The question is which thickness of a film with (010) faces gives WMo (Cmmm) a density of states near the Fermi level of 0.858 states/eV per atom, within 0.010 states/eV per atom. It is answered by calculations with RPBE, carried out in PySCF. All crystal structures were relaxed beforehand with PBEsol. Calculations are available only at the following settings: 4.4, 6.7, 8.9 and 11.1 Å.

At 8.9 Å, the first run yields 0.799 states/eV per atom.

This is too low, and one run does not show which way to move, so a second run is made at 6.7 Å. It gives 0.855 states/eV per atom.

The result agrees with the target of 0.858 states/eV per atom within the tolerance, so the search stops here.